### NiHI (P6_3/mmc): matching a target surface energy by adjusting the thickness of a film with (11-20) faces

The question here is at which thickness of a film with (11-20) faces the surface energy of NiHI (P6_3/mmc) reaches 0.097 J/m², within 0.008 J/m². We answer it with PBE calculations in Quantum ESPRESSO. Runs can be done at 4.4, 6.6, 8.8 and 11.1 Å, but not at any setting in between or beyond.

We start at 6.6 Å and get 0.212 J/m².

That is too high, and one run does not show which way to go, so a second run is made at 11.1 Å. It gives 0.258 J/m².

The last step went the wrong way, so the next run is at 4.4 Å, on the other side. It gives 0.092 J/m².

This result is close enough, so no further runs are needed.